Volume per atom of AgInTe2 (I-42d) as a function of pressure

Search for the pressure that brings the volume per atom of AgInTe2 (I-42d) to 32.935 Å³, within 0.070 Å³. The values are calculated with r2SCAN in the unnamed code. The set of possible settings is fixed. It consists of 0, 0.5, 1, 1.5 and 2 GPa.

A first calculation at 0 GPa yields 34.097 Å³. Because pressure lowers the volume per atom and the current value is too high, the next setting to try is 1 GPa. This yields 33.331 Å³. By a linear estimate the target lies near 1.52 GPa. The nearest setting available is 1.5 GPa. Result: 32.984 Å³. The tolerance is met. The search stops here.